**Which of the crystals that contain magnesium has the wanted bulk modulus?**

The task is to find, among 12 crystals that contain magnesium, a crystal whose bulk modulus is 31.83 GPa, to within 3.00 GPa. Each candidate is calculated in turn with PET-OMAD-S in UPET. Earlier calculations already give the mean nearest-neighbour distance of each candidate, as listed in the table below.

```
candidate             mean nearest-neighbour distance (Å)
LiMg3 (Fm-3m)                                      3.0223
Mg2AlGaAu4 (P-3m1)                                 2.6908
MgS (P6_3mc)                                       2.4448
MgGeAsP (I2_12_12_1)                               2.4137
Mg2Cd2HgTe5 (R3m)                                  2.7990
Mg6SbAs3 (Cm)                                      2.6770
Mg2Zn4Te3S3 (Cm)                                   2.4361
Mg2Zn2Te3Se (Fmm2)                                 2.5682
MgTe (R3m)                                         2.7861
MgGa2GeN4 (I-4)                                    1.9196
Mg3As2 (P-3m1)                                     2.6629
MgHgS2 (Cm)                                        2.4758
```

Since earlier results for crystals that contain magnesium show that a larger mean nearest-neighbour distance mostly goes with a lower bulk modulus, we can use the mean nearest-neighbour distance to guide the choice.

1. The search starts with MgGeAsP, which gives 59.68 GPa.
2. This is above the target. A larger mean nearest-neighbour distance should help. Mg3As2 has a mean nearest-neighbour distance of 2.6629 Å, and its result is 54.07 GPa.
3. This is too high, so a crystal with a larger mean nearest-neighbour distance comes next: Mg2Cd2HgTe5, with 2.7990 Å. It gives 38.05 GPa.
4. Too high. LiMg3, with a larger mean nearest-neighbour distance of 3.0223 Å, comes next. It yields 30.74 GPa.

Since the result lies within the tolerance of the target, this is the crystal we were searching for.